Goal: an in-plane stress of -4.395 GPa for TaWSe2S2 (P3m1), within 0.700 GPa, by choosing the biaxial strain in the (0001) plane. Method: PBE+D3(BJ), run in VASP. Runs are available only at -3, -1.5, +1.5 and +3 %.

The starting point is -3 %. There the value is -8.295 GPa.

At this point the value is too low. A known fact helps here: more stretching needs more tensile stress. It points the search toward +1.5 %. The value for +1.5 % is 3.529 GPa.

By a linear estimate, the target lies at about -1.5 %. The nearest setting available is -1.5 %, which yields -3.947 GPa.

That result is close enough to the target of -4.395 GPa. The search stops here.

The table lists every run described above, in the order in which it was made.

```
strain (%)  in-plane stress (GPa)
-3                         -8.295
1.5                         3.529
-1.5                       -3.947
```